Here the share of In replaced by Al serves as the setting to be tuned. The goal is a maximum zone-centre vibration frequency of 353 cm⁻¹ for InSe (C2/m), within 9 cm⁻¹, as calculated with r2SCAN+D3(BJ) in the unnamed plane-wave code. The available runs cover the settings 0, 25, 50, 75 and 100 %. No other setting can be run.

At 0 %, the result is 222 cm⁻¹.

The first run was made at an extreme setting. Its result was too low. This left only the settings on one side as candidates. The next choice was 50 %, which gave 351 cm⁻¹. This result lies within the tolerance, so the search ends here.